### Screening crystals of space group Cm that contain chlorine for a given density

To find which of 9 crystals of space group Cm that contain chlorine has a density of 2.707 g/cm³ within 0.080 g/cm³, we run PET-OMat-S+D3(BJ) calculations in UPET, one candidate at a time.

The mean atomic mass is already known for each candidate and is listed below.

```
candidate   mean atomic mass (u)
CaMgBr2Cl2                 49.18
MgCdBr2Cl2                 61.24
SbPN2Cl4                   40.32
AsPN2Cl4                   34.46
AlCuBr2Cl2                 53.54
MgHgBr2Cl2                 75.93
CsAuBr2Cl                 105.03
BiPN2Cl4                   51.22
MgPbBr2Cl2                 77.04
```

For crystals of space group Cm that contain chlorine, a higher mean atomic mass has mostly gone along with a higher density in earlier results. That trend guides which candidate to try. Starting with CaMgBr2Cl2, the calculation gives 3.018 g/cm³. Too high, so a lower mean atomic mass is called for. The next choice is SbPN2Cl4, at 40.32 u, and it yields 2.708 g/cm³. That makes it the crystal the search was after, and it ends after two runs.